A screen of crystals that contain copper by Young's modulus

We look for a crystal with a Young's modulus of 121.0 GPa, allowing 3.0 GPa, among 13 crystals that contain copper. One candidate at a time is calculated with EAM in LAMMPS 22 Jul 2025. Values of the mean nearest-neighbour distance for all candidates, known from earlier calculations, are given here.

| candidate | structure | mean nearest-neighbour distance (Å) |
|---|---|---|
| Co5NiCu2 | P2/m | 2.50 |
| Cu2AgAu | Pmm2 | 2.70 |
| Ni2Cu7 | P-31m | 2.53 |
| Cu3Pd | Cu3Au type | 2.62 |
| AlCuAg | P3m1 | 2.72 |
| CoNiCu3Pt | P3m1 | 2.52 |
| CoCu | Cm | 2.50 |
| Cu2AgPt | P2 | 2.64 |
| FeNi2Cu | P2/m | 2.51 |
| Co2Cu4Ag | C2/m | 2.53 |
| Co2CuAg | R3m | 2.54 |
| Co3Ni3Cu2 | P-4m2 | 2.51 |
| Fe2CoCu | I4/mmm | 2.53 |

Within crystals that contain copper, the Young's modulus has mostly been lower where the mean nearest-neighbour distance is larger, according to earlier results. This rule, limited to crystals that contain copper, steers the choice of candidates.

We begin with Cu2AgAu. Its Young's modulus comes out as 91.7 GPa. Because this is too low, we try Cu2AgPt, which has a smaller mean nearest-neighbour distance (2.64 Å), and obtain 121.0 GPa. With this result the search is complete, and this is the crystal that was looked for.